The goal is a mean nearest-neighbour distance of 2.649 Å, within 0.020 Å, and the candidates are 10 crystals that contain zinc. Calculations with PBEsol in VASP 6.6.1 are done for one candidate at a time. Each candidate's mean atomic mass is already available and is shown in the table below.

```
candidate,structure,mean atomic mass (u)
ZnAgAuGeTe4,I-4,119.2
ZnInNO,Pmc2_1,52.6
K6ZnCdH10,I-42m,23.5
MgZnCu2,Heusler,54.2
MgZn2CdS4,I-42m,49.5
ZnGa4CdO8,F-43m,41.8
ZnBeTeSe,Ima2,70.2
ZnBeGe2As2P2,C2,53.9
MnZn3,P6_3/mmc,62.8
ZnPb4Te3S2,C2/m,134.1
```

Since earlier results for crystals that contain zinc mostly pair a higher mean atomic mass with a larger mean nearest-neighbour distance, the mean atomic mass of each candidate serves as a guide to its mean nearest-neighbour distance.

Starting with ZnPb4Te3S2, the calculated mean nearest-neighbour distance is 2.787 Å. This is too high, so the next candidate has a lower mean atomic mass: ZnAgAuGeTe4, whose mean atomic mass is 119.2 u. It gives 2.653 Å. This crystal meets the requirement, and the search ends here.